Calculations with G0W0@PBEsol in VASP 6.6.1 are made for one candidate after another, to find which of 9 crystals that contain nitrogen has a minimum direct gap of 1.217 eV within 0.100 eV. Before these calculations, the structures were relaxed with PBEsol, which is not the method used here. Known values of the mean atomic mass for the candidates are as follows.

```
candidate         mean atomic mass (u)
AlGaPN (Pmc2_1)                  35.42
ScGaIn2N4 (P3m1)                 50.04
GaAl3N4 (P3m1)                   25.84
NaCNO (R3m)                      16.25
Al2GaN3 (I-4m2)                  27.62
AlGaIn2N4 (Pm)                   47.80
InBN2 (P-4m2)                    38.41
GaInN2 (R3m)                     53.14
MgSiN2 (R3m)                     20.10
```

Within crystals that contain nitrogen, earlier data show that crystals with a higher mean atomic mass mostly have a smaller minimum direct gap. This is used to direct the search. The calculation for AlGaIn2N4, the first candidate, gives a minimum direct gap of 1.419 eV. The result exceeds the target, so the search turns to a higher mean atomic mass. With ScGaIn2N4, whose mean atomic mass is 50.04 u, the value is 1.285 eV. This lies within the tolerance of the target, and the crystal is the one looked for. The search ends after two runs.